**ZrW5N6 (P-31m): matching a target transverse strain by varying the strain along [1-100] under uniaxial stress**

We searched for the strain along [1-100] under uniaxial stress that gave ZrW5N6 (P-31m) a transverse strain of 0.150 %, within 0.030 %. The calculations used PET-OMAD-S in UPET. The available settings were -1, -0.5, +0.5 and +1 %. No others could be used.

A first run at -1 % came out at 0.305 %. The current value was too high. The next step followed from the fact that a crystal that is stretched in one direction usually shrinks across it. We chose +0.5 %. It gave -0.128 %.

We drew a straight line through the last two results. It hit the target near -0.46 %. We ran the closest setting, -0.5 %, and got 0.164 %. That fell within the tolerance. No further run was needed.